This section looks for the biaxial strain in the (0001) plane at which the mean nearest-neighbour distance of Zn2TeS (P3m1) comes to 2.4305 Å (to within 0.0006 Å). The calculations use Stillinger-Weber in LAMMPS 22 Jul 2025. Runs are possible at -3, -2, -1 and 0 % and at no other settings.

The first run, at -1 %, gives 2.4348 Å. The current value is too high. It is known that stretching a crystal usually moves its atoms apart, so the appropriate next step is -2 %, for which the value is 2.4305 Å. The result falls within the tolerance, so no further runs are needed. In all, two runs were made.